This search concerns WSe2 (P6_3/mmc). We want its minimum direct gap to come to 1.90 eV, within 0.01 eV, by choosing the strain along [0001] under uniaxial stress. Each setting is calculated with GFN1-xTB in tblite. Settings in between cannot be run. The allowed settings are -3.6, -2.4, -1.2 and 0 %.

The first setting tried is 0 %. It yields 1.97 eV. The first run was made at an extreme setting. Its result was too high. That leaves only the settings on one side. The next choice is -1.2 %, which gives 1.94 eV. A straight line through the last two runs reaches the target at about -2.8 %. The nearest available setting is -2.4 %. It gives 1.90 eV. This result matches 1.90 eV within the tolerance. So the search is complete.